We are looking for a crystal among 13 crystals of space group Amm2 whose formation energy is -2.049 eV/atom, to within 0.100 eV/atom. Each candidate is calculated with MACE-MPA-0 in MACE 0.3.16, one after the other.

Previous calculations supply the mean nearest-neighbour distance of each candidate. They are summarised in the following table.

```
candidate      mean nearest-neighbour distance (Å)
Ga4Tl4Te6SeS                                  2.76
TiCoSi4                                       2.41
GaIn3Sb2P2                                    2.60
ZrHfSn2Pb4O12                                 2.15
In2W2PC                                       2.43
MnFePdPt5                                     2.76
K2TaNbO6                                      2.13
NaLaTi2O6                                     2.06
GaIn3P4                                       2.49
Cu6BiSbTe8                                    2.63
NaLuTi2O6                                     1.96
Hf2InTlO6                                     2.05
Li4Ru3MoP4                                    2.42
```

We let earlier results guide the search. For crystals of space group Amm2, those with a larger mean nearest-neighbour distance have mostly shown a higher formation energy.

1. A first run for In2W2PC yields 0.245 eV/atom.
2. That is too high, so the next candidate should have a smaller mean nearest-neighbour distance. We chose NaLuTi2O6, whose mean nearest-neighbour distance is 1.96 Å, and it gives -3.110 eV/atom.
3. A straight line through the last two results puts the target at a mean nearest-neighbour distance of about 2.11 Å. Of the remaining candidates, K2TaNbO6 (2.13 Å) comes nearest, and it gives -2.706 eV/atom.
4. Drawing a straight line through the last two results, we expect the target at a mean nearest-neighbour distance of roughly 2.41 Å. TiCoSi4, with 2.41 Å, is the nearest remaining candidate and gives -0.275 eV/atom.
5. From a linear estimate through the last two points, the target corresponds to a mean nearest-neighbour distance near 2.21 Å. The closest candidate left is ZrHfSn2Pb4O12, at 2.15 Å, which yields -2.090 eV/atom.

The result lies close enough to -2.049 eV/atom, which makes this crystal the one we wanted. The search ended after five runs.